We sought the strain along [010] under uniaxial stress at which the transverse strain of WMo3S8 (Cm) reaches -0.23 %, within 0.04 %, using PBE+D3(BJ) calculations in VASP. Runs can be carried out only at -2, -1, +1 and +2 %, with no intermediate settings.

We began at -1 %, which yields 0.21 %. So far the value is too high. It is known that a crystal that is stretched in one direction usually shrinks across it, and the search therefore continues with +2 %, for which we obtain -0.44 %. According to a linear estimate from the last two runs, the target is reached at about +1.0 %. At +1 %, the closest available setting, we find -0.21 %. With this result inside the tolerance, the search stops, having taken three runs in total.

A full record of these runs, arranged in the order in which they were performed, is given in the table that follows.

\begin{tabular}{lr}
\hline
strain (\%) & transverse strain (\%) \\
\hline
-1 & 0.21 \\
2 & -0.44 \\
1 & -0.21 \\
\hline
\end{tabular}